Which biaxial strain in the (0001) plane gives Zr2HfTi2N5 (R-3m) a volume per atom of 10.54 Å³, to within 0.02 Å³? This is determined by calculations with PBEsol in Quantum ESPRESSO 7.5. The available settings are -2.4, -1.6, -0.8 and 0 %, and runs at any other setting are not possible.

Run 1, at 0 %: 10.74 Å³. The search moves to −0.8 %, because the value is too high and stretching a crystal usually gives it more volume. At −0.8 % the result is 10.64 Å³. From the last two runs, a linear estimate gives roughly −1.60 %. The closest setting that can be used is −1.6 %. It yields 10.53 Å³. That meets the target of 10.54 Å³. Search complete.